## Setting the volume per atom of YSc2InO6 (R3) by varying the biaxial strain in the (0001) plane

The aim here is to find the biaxial strain in the (0001) plane at which the volume per atom of YSc2InO6 (R3) comes to 12.678 Å³, within 0.010 Å³. Each step is an r2SCAN calculation run in GPAW. Since calculations could be done at 0, +0.5, +1 and +1.5 % only, the question must be answered among these values.

The first run, at +0.5 %, gives 12.620 Å³. The value so far is too low. Since stretching a crystal usually gives it more volume, the next setting to try is +1 %, which gives 12.684 Å³. This is within the tolerance, so the search ends here. Interpolation between the calculated points puts the setting for exactly 12.678 Å³ at about +0.953 %.